Calculations with PBE in VASP 6.6.1 are used to determine the strain along [100] under uniaxial stress at which Ti2InCN2 (Cm) has a volume per atom of 11.059 Å³, to within 0.006 Å³. No settings other than -1, 0, +1 and +2 % were considered in the runs.

We begin at 0 %, where the calculation yields 11.089 Å³. The current value is too high, and the physics offers a clear guide here: stretching a crystal usually gives it more volume. Following this, the search turns to -1 %, where the value is 11.056 Å³. That result is close enough to the target, so no further runs are needed. In total the search took two runs. Between the calculated points, exactly 11.059 Å³ corresponds to roughly -0.91 %.